### Finding the strain along [100] under uniaxial stress that gives La2ScAlO6 (I4/m) a chosen volume per atom

We look for the strain along [100] under uniaxial stress that gives La2ScAlO6 (I4/m) a volume per atom of 11.79 Å³, to within 0.01 Å³. Each run is a PBEsol calculation in VASP 6.6.1. For this search, the available settings are -2, -1, 0, +1 and +2 %. Values in between cannot be calculated.

The first run, at 0 %, gives 11.85 Å³.
Our value is too high. Because stretching a crystal usually gives it more volume, the search moves toward -2 %. That run gives 11.73 Å³.
Draw a straight line through the last two results. It hits the target at about -1.0 %. We run the nearest setting, -1 %, and get 11.79 Å³.
That is close enough to 11.79 Å³. The search stops after three runs.

All runs so far appear in the next table. They are given in the order in which they were made.

| strain (%) | volume per atom (Å³) |
|---|---|
| 0 | 11.85 |
| -2 | 11.73 |
| -1 | 11.79 |